This search uses r2SCAN in GPAW 26.7.0 to calculate the net spin moment per atom of 10 crystals of three elements, one at a time, until one comes to 1.1 μB within 0.1 μB. For every candidate, earlier calculations provide the volume per atom, listed below.

| candidate | volume per atom (Å³) |
|---|---|
| NbCo2Ir (Heusler) | 13.70 |
| AlCoAg (P3m1) | 14.38 |
| MnFeBi (P-62m) | 18.67 |
| CsNiI3 (P6_3/mmc) | 38.70 |
| AlMo4S8 (F-43m) | 17.98 |
| NaMnBi (P4/nmm) | 26.21 |
| FeCo2Pd (C2/m) | 12.60 |
| Li2CoCl4 (Cmmm) | 18.79 |
| AlFeO3 (R3c) | 9.36 |
| Hf2CoPd (Heusler) | 17.18 |

Earlier results for crystals of three elements show that those with a larger volume per atom mostly have a smaller net spin moment per atom, which helps guide the choice.

Candidate one is Hf2CoPd, and it gives 0.2 μB.

The result is below the target. Moving to a smaller volume per atom, we try AlFeO3 (9.36 Å³), which gives 1.0 μB.

That is a match, which ends the search after two runs.